Searching over biaxial strain in the (001) plane for a target strain normal to the plane in CdTe (zinc blende)

I looked for the biaxial strain in the (001) plane at which CdTe (zinc blende) has a strain normal to the plane of -1.36 %, allowing 0.30 % either way, and used PBEsol in Quantum ESPRESSO 7.5 for every run. Runs can be done at -2, -1, +1 and +2 % and at no other setting.

My first run was at -2 %. It gave 2.67 %. At this point the result was too high. It is known that a crystal that is stretched in a plane usually gets thinner across it, and that told me which side to search on. The next setting was +1 %, with a result of -1.36 %. Since this lies within the tolerance, no further runs were needed. The search took two runs in total.